Which of 11 crystals of two elements has a volume per atom of 24.19 Å³, within 0.60 Å³? I calculate the volume per atom with r2SCAN in the unnamed plane-wave code, one candidate at a time. For each candidate I already have the mean atomic mass, shown in the table below.

```
candidate,structure,mean atomic mass (u)
Cd2P,P4/nmm,85
B6As,Pm-3m,20
SnS,Pnma,75
AgBr,rock salt,94
Cu3N,Pm-3m,51
Ga3Sb,I4/mmm,83
PtS,P4_2/mmc,114
NaF,rock salt,21
Pd3Os,Cu3Au type,127
Sn2P,rutile,89
WTe2,P6_3/mmc,146
```

I choose the candidates using a trend from earlier results: among crystals of two elements, the volume per atom is mostly larger where the mean atomic mass is higher. Starting with Ga3Sb, I find 21.47 Å³. Too low. The next candidate should have a higher mean atomic mass, so I pick AgBr (94 u), which gives 24.19 Å³. This is the crystal I was after, which ends the search.